# Setting the strain normal to the plane of Zn2GaIn3O8 (R-3m) through the biaxial strain in the (0001) plane

This section describes how I searched for the biaxial strain in the (0001) plane at which the strain normal to the plane of Zn2GaIn3O8 (R-3m) equals 0.892 % within 0.200 %, with calculations at the PET-OMat-S level in UPET. Only -2.4, -1.2, +1.2 and +2.4 % can be used as settings.

The first run, at +2.4 %, gives -1.766 %. I found the value to be too low. As a crystal that is stretched in a plane usually gets thinner across it, the next setting to try was -1.2 %, and it gave 0.848 %. The value is within the tolerance, so the search was complete after two runs.